Which of 13 crystals of space group Cm has a band gap of 5.53 eV, within 0.20 eV? We calculate the band gap for one candidate at a time with G0W0@PBEsol in VASP 6.6.1. The crystal structures were relaxed with PBEsol before these calculations.

The mean atomic mass needs no new calculation. Its values for all candidates are:

| candidate | mean atomic mass (u) |
|---|---|
| GaInP2 | 62 |
| Al3GaO6 | 25 |
| ScInN2 | 47 |
| Al2In3SbP4 | 64 |
| Ge2TeS | 76 |
| Sc3Al2GaN6 | 29 |
| Li4VInO6 | 24 |
| Sc2TiSiO7 | 25 |
| ScAlGa2O6 | 31 |
| Cs2Ge2I3Br3 | 103 |
| Al3SbAsP | 51 |
| AlGaB2N4 | 22 |
| Sc2SiGeO7 | 28 |

Earlier results for crystals of space group Cm show that those with a higher mean atomic mass mostly have a smaller band gap. This guides the choice of the next candidate.

First we calculate Al3SbAsP: the band gap is 1.47 eV. The value is too low. AlGaB2N4, with a lower mean atomic mass of 22 u, comes next and gives 5.45 eV. The search ends with this crystal, which meets the target after two runs.